Identification of a crystal with a specified maximum zone-centre phonon frequency without LO shift among crystals that contain scandium

One of 15 crystals that contain scandium with a maximum zone-centre phonon frequency without LO shift of 759 cm⁻¹, within a tolerance of 20 cm⁻¹, is sought. The candidates are calculated in turn with PET-OMAD-S, using UPET 0.3.1.

For all candidates the mean atomic mass is known in advance. The values are given in the following table.

\begin{tabular}{lrr}
\hline
candidate & structure & mean atomic mass (u) \\
\hline
Sc2Ru2SiGe & Pmn2\_1 & 65.5 \\
Sc7GaN8 & Cmmm & 31.0 \\
Y3Sc2InN6 & P3m1 & 46.3 \\
ScAgO2 & P6\_3/mmc & 46.2 \\
Cs2ScCuCl6 & P-3m1 & 58.7 \\
Y2Sc2Al3N7 & Cm & 31.9 \\
Sc3B2N5 & I4/mmm & 22.7 \\
ScN & rock salt & 29.5 \\
ScPd2Sn & Heusler & 94.1 \\
YScGaN3 & Imm2 & 40.9 \\
ScNbGa2 & Pmm2 & 69.3 \\
LaScSi & I4/mmm & 70.7 \\
Sc2AlInN4 & C2/m & 36.0 \\
MgScAg2 & Heusler & 71.3 \\
Sc5AlN6 & P-6m2 & 28.0 \\
\hline
\end{tabular}

In earlier results for crystals that contain scandium, the maximum zone-centre phonon frequency without LO shift mostly falls as the mean atomic mass rises, a higher mean atomic mass going with a lower maximum zone-centre phonon frequency without LO shift. This trend guides the selection.

A value of 340 cm⁻¹ results for ScN, the first candidate. A crystal with a lower mean atomic mass is needed because the last value is too low. The choice falls on Sc3B2N5 (mean atomic mass 22.7 u), which gives 910 cm⁻¹. A straight line through the last two points meets the target at a mean atomic mass of about 24.5 u. The candidate nearest to this among those left is Sc5AlN6 (28.0 u), which gives 758 cm⁻¹. With this, the crystal that was sought has been found.